This search goes through 9 sheets that contain gallium one at a time, calculating the ionisation energy with rev-vdW-DF2 in VASP, until one reaches 6.131 eV within 0.040 eV. The table gives the band gap of each candidate, taken from earlier calculations.

| candidate | form | band gap (eV) |
|---|---|---|
| GaSe | parallel, Se over Se | 1.5 |
| GaSBr | single layer | 1.4 |
| GaS | turned 180°, S over a hollow | 2.0 |
| CrGaS2Br2 | single layer | 0.4 |
| GaInS3 | 2 layers | 1.8 |
| Ga3In3Se4S2 | single layer | 1.5 |
| Ga2Se5 | 2 layers | 1.2 |
| GaBi2SbTe6 | 2 layers | 0.2 |
| GaIn3Se3S | single layer | 1.4 |

The choice is guided by earlier results for sheets that contain gallium: in these, a larger band gap usually comes with a higher ionisation energy.

The first candidate is GaSe, with an ionisation energy of 5.776 eV.

The value is too low, so the next candidate, GaS, has a larger band gap (2.0 eV). It yields 6.106 eV.

This meets the target of 6.131 eV, so it is the crystal in question.